For 11 crystals that contain indium, the minimum direct gap is computed candidate by candidate with LDA in GPAW until one reaches 3.4 eV within 0.1 eV. Structural relaxation was performed with PBE before the property calculations.

Prior values of mean atomic mass for every candidate are given in the table below.

| candidate | structure | mean atomic mass (u) |
|---|---|---|
| Sc3InO6 | Cm | 34.6 |
| LiInS2 | Pna2_1 | 46.5 |
| AlInO3 | C2/m | 38.0 |
| Al3Ga2InN6 | Cm | 34.9 |
| GaIn3O6 | R3 | 51.0 |
| Ga2InP3 | Cmc2_1 | 57.9 |
| CaLiInF6 | P-31c | 30.6 |
| InCuO2 | R-3m | 52.6 |
| Ga3In4BN8 | Pm | 49.5 |
| Sr2NbInO6 | Fm-3m | 47.9 |
| Zn2Al2GaInO8 | Pm | 35.5 |

Earlier results for crystals that contain indium show that a higher mean atomic mass mostly accompanies a smaller minimum direct gap. This trend guides the choice of candidates.

For InCuO2, the first candidate, the calculated minimum direct gap is 0.5 eV. The result is too low. Next is a crystal with a lower mean atomic mass: Al3Ga2InN6, with 34.9 u. It gives 1.9 eV. The last value lies below the target. Moving to a lower mean atomic mass, CaLiInF6 (30.6 u) is calculated, and 5.3 eV is obtained. A straight line through the last two results places the target at a mean atomic mass of about 33.0 u. The closest remaining candidate is Sc3InO6 (34.6 u), which gives 3.4 eV. The crystal therefore matches the target of 3.4 eV within tolerance, after four runs.